The question is which of 10 crystals that contain oxygen has a Debye temperature of 510 K, within 10 K. The Debye temperature was calculated for one candidate at a time, with r2SCAN in VASP 6.6.1. Earlier calculations provide the mean nearest-neighbour distance for every candidate, as shown in the following table.

```
candidate                  mean nearest-neighbour distance (Å)
BaCaZr2O6 (P4/mmm)                                       2.237
PbGeO3 (cubic perovskite)                                2.076
MgCdO2 (P3m1)                                            2.022
AlGaCu2O4 (P-3m1)                                        1.882
Nb2GaInO8 (P2)                                           1.935
SnO2 (P4_2/mnm)                                          2.062
Gd2O3 (P-4m2)                                            2.302
SrAuO2 (P4/mmm)                                          2.265
Al2O3 (Cmc2_1)                                           1.723
MoO3 (P4/nmm)                                            1.792
```

The choice of the next candidate is guided by earlier results for crystals that contain oxygen, in which a larger mean nearest-neighbour distance mostly coincided with a lower Debye temperature.

The calculation for MoO3, the first candidate, gives 577 K. That is too high, so the next candidate should have a larger mean nearest-neighbour distance: AlGaCu2O4, at 1.882 Å. It gave 551 K. Draw a straight line through the last two points. It reaches the target at a mean nearest-neighbour distance of roughly 2.024 Å. MgCdO2, at 2.022 Å, is the closest match left. It gives 346 K. A linear estimate from the last two results points to a mean nearest-neighbour distance near 1.910 Å. The closest remaining candidate is Nb2GaInO8, at 1.935 Å, which gives 506 K. This crystal is accordingly the one that was being looked for, and no further candidates need to be examined.